Finding the share of Ge replaced by Sn that gives SiGe (P-6m2) the wanted lattice parameter a

To find out at which share of Ge replaced by Sn the lattice parameter a of SiGe (P-6m2) equals 4.2953 Å within 0.0200 Å, a series of PET-OMat-S runs was made in UPET 0.3.1. Runs exist for 0, 16.7, 50, 83.3 and 100 % and for no other settings.

A first calculation at 0 % comes out at 3.9500 Å.

At the end of the range, the first run gave a value that is too low. That leaves settings on one side only. Next is 50 %, which gives 4.1113 Å.

That moved toward the target but fell short, so we continue to 100 % and get 4.2816 Å.

This is close enough to the target of 4.2953 Å, and the search ends after three runs.